The search covers 8 crystals of space group P3m1 that contain nitrogen and seeks a shear modulus of 36.70 GPa, within 7.00 GPa, using PBEsol in the unnamed plane-wave code for one candidate after another. For each candidate, the formation energy is already known from earlier calculations:

```
candidate  formation energy (eV/atom)
HfMoCN                        -0.7023
In6AsPN4                       0.0899
Zr2VCN2                       -1.3586
Nb2Mo2CN3                     -0.7770
Ga2InAsN2                     -0.0639
Hf2VCN2                       -1.3701
Ti2VCN2                       -1.4157
HfCuN2                        -0.6804
```

The search relies on a trend from earlier results for crystals of space group P3m1 that contain nitrogen: where the formation energy is higher, the shear modulus is mostly lower.

Nb2Mo2CN3 comes first and gives 235.45 GPa. Since the value lies above the target, the search picks In6AsPN4, whose formation energy of 0.0899 eV/atom is higher. It gives 36.88 GPa. This crystal meets the target of 36.70 GPa, so no further candidate follows.